## Selection of a crystal with a prescribed minimum direct gap from crystals of two elements

Out of 11 crystals of two elements, the search looks for one with a minimum direct gap of 6.11 eV ± 0.20 eV. Each candidate is calculated in turn with r2SCAN+rVV10 in VASP 6.6.1. The crystal structures were relaxed beforehand with PBE.

The mean atomic mass, known for all candidates, is given in the table below.

| candidate | mean atomic mass (u) |
|---|---|
| Si2Ge (P-3m1) | 42.93 |
| SiO2 (Fd-3m) | 20.03 |
| GeO2 (rutile) | 34.88 |
| Ga2O3 (R-3c) | 37.49 |
| Si7Sn (P-43m) | 39.41 |
| Al2O3 (Ia-3) | 20.39 |
| HfO2 (P4_2/nmc) | 70.16 |
| Si4Ge (R-3m) | 36.99 |
| SiGe (I-4m2) | 50.36 |
| Si7Ge5 (P3m1) | 46.65 |
| AlP (zinc blende) | 28.98 |

Earlier results for crystals of two elements show that those with a higher mean atomic mass mostly have a smaller minimum direct gap. This guides the choice of the next candidate.

Si7Sn is taken first. Its minimum direct gap comes out as 0.36 eV. Too low, so the search moves to a lower mean atomic mass. Al2O3, with 20.39 u, gives 6.01 eV. Al2O3 gives 6.01 eV, which meets the target of 6.11 eV, after two runs.